Exercise: which of 11 crystals that contain tin has a mean nearest-neighbour distance of 2.04 Å, within 0.04 Å? The mean nearest-neighbour distance is calculated with PBE+D3(BJ) in CP2K 2026.2, one candidate at a time. Each candidate's mean atomic mass is available from the start:

```
candidate	structure	mean atomic mass (u)
SrSnO3	P6_3/mmc	51
GeSnCS	R3m	59
In2AgSn2	I4mm	115
MgZnCd2Sn4O12	R3	49
SnTeS	P3m1	93
CdCu2SnTe4	I-42m	109
Sn3Se5S	R3	87
Na2InSn	P6_3/mmc	70
MgSnO2	P2_1/m	44
SiSn3	P3m1	96
Si2SnC	Pmn2_1	47
```

Earlier results for crystals that contain tin show that a higher mean atomic mass mostly goes with a larger mean nearest-neighbour distance. This guides the choice.

The first candidate is CdCu2SnTe4, with a mean nearest-neighbour distance of 2.64 Å. Since the value is too high, Na2InSn follows, its mean atomic mass being lower at 70 u. It yields 3.09 Å. The value for Na2InSn is further off than before, against the rule of thumb. Mean atomic mass is not all that matters, and the search continues. To bring the value down, we choose a lower mean atomic mass. MgSnO2 has 44 u and gives 2.06 Å. This is the one looked for. It agrees with 2.04 Å within the tolerance.